We ask at which pressure the mean nearest-neighbour distance of Ga4As3P (Pm) reaches 2.3734 Å, within 0.0010 Å, and answer with PET-OMAD-S+D3(BJ) calculations in UPET 0.3.1. Runs are available at 0, 0.5, 1, 1.5 and 2 GPa and at no other setting.

A first calculation at 1.5 GPa gives 2.3642 Å. The value so far is too low. Since pressure usually brings the atoms closer together, the search moves to 1 GPa, which gives 2.3690 Å. Drawing a straight line through the last two results places the target near 0.54 GPa. We take 0.5 GPa, the nearest setting we can use, and obtain 2.3740 Å. This falls inside the tolerance, and no further run is needed.